Calculations with GLLB-SC in GPAW 26.7.0 are used to find, among 11 crystals that contain oxygen, a crystal with a minimum direct gap of 4.259 eV, within 0.200 eV. The candidates are treated one at a time. The calculations were performed on crystal structures that had first been relaxed with PBEsol. For all candidates, the mean atomic mass is known in advance and is given below.

| candidate | structure | mean atomic mass (u) |
|---|---|---|
| CsAuO2 | Cmcm | 90.5 |
| KAlSiO4 | P6_3 | 22.6 |
| Bi2SeO2 | I4/mmm | 105.8 |
| GaAgO2 | P6_3/mmc | 52.4 |
| Ba2ZnMoO6 | Fm-3m | 53.2 |
| SiGeN2O | P2_1 | 28.9 |
| Sc2TiSiO7 | Cm | 25.3 |
| Sr2TiSnO6 | P4/mmm | 43.8 |
| Ba2CuClO2 | R-3m | 67.6 |
| Cu3AgO2 | Cmce | 55.1 |
| Y3GaO6 | Cmc2_1 | 43.2 |

For crystals that contain oxygen, previous results suggest that the mean atomic mass and the minimum direct gap tend to move in opposite directions: those with a higher mean atomic mass mostly have a smaller minimum direct gap. This serves as a guide in the present search.

1. The search begins with GaAgO2, for which the calculation gives 2.883 eV.
2. Since the result falls short of the target, the next candidate is chosen with a lower mean atomic mass. This is Y3GaO6, with a mean atomic mass of 43.2 u, and its calculation yields 6.692 eV.
3. This value is too high, so a crystal with a higher mean atomic mass is considered next: Sr2TiSnO6, whose mean atomic mass is 43.8 u. It gives 4.388 eV.

With this result, the crystal sought has been found, the target of 4.259 eV having been met after three runs.